### Determination of the share of Fe replaced by Co required for a target net spin moment per atom in Fe (fcc)

The aim was to identify the share of Fe replaced by Co at which Fe (fcc) has a net spin moment per atom of 2.206 μB, within 0.040 μB. To this end, HSE06 calculations were carried out with the unnamed code. The atomic positions and cell parameters had been optimized with PBEsol before these calculations were performed. The search is limited to the values 12.5, 62.5, 75 and 100 %, at which calculations can be performed.

At 100 %, a value of 1.811 μB was obtained.

The first run was performed at an end of the range of settings and fell short of the target. The remaining candidates therefore lay on one side only, and the calculation was repeated with 75 %, giving 2.181 μB.

This result agrees with the target within the tolerance, so that no further runs were required.